The task is to pick from 14 films with (100) faces one whose ionisation energy is 5.60 eV, to within 0.10 eV. I run PBEsol calculations in VASP for one candidate after another. I start from the band gaps found in earlier calculations, listed here for each candidate.

```
candidate         crystal structure    film  band gap (eV)
Al3GaInAs5(100)                Imm2   8.1 Å            0.9
Si4GeC(100)                    Imm2   3.6 Å            0.2
CdHgS2(100)                  Pna2_1  14.3 Å            0.8
ZnCl2(100)                   Pna2_1   9.6 Å            3.3
SrHf2PbO6(100)                I-42m   8.6 Å            2.9
SnPb2TeSe2(100)                Imm2   4.4 Å            1.0
MgScSe2I(100)                 I-4m2   6.4 Å            0.2
YSc2In3N6(100)                 C2/m  20.9 Å            1.4
Al2Ga2P3Cl3(100)                 C2  20.5 Å            1.2
TaNO(100)                      C2/m   6.2 Å            2.3
K3AuGe4(100)                   Pmmn  13.1 Å            0.6
MgSiO3(100)                    C2/m  10.3 Å            3.2
YVO4(100)                  I4_1/amd  10.7 Å            2.7
GaB2N3(100)                    Imm2   8.2 Å            2.1
```

Earlier results for films with (100) faces show that those with a larger band gap mostly have a higher ionisation energy. I use this to choose the next candidate.

I begin with Al3GaInAs5(100) and get an ionisation energy of 5.07 eV.

The result is below the target. Next I try Al2Ga2P3Cl3(100), whose band gap is larger (1.2 eV), and obtain 5.59 eV.

The result is within the tolerance, so this is the crystal I wanted.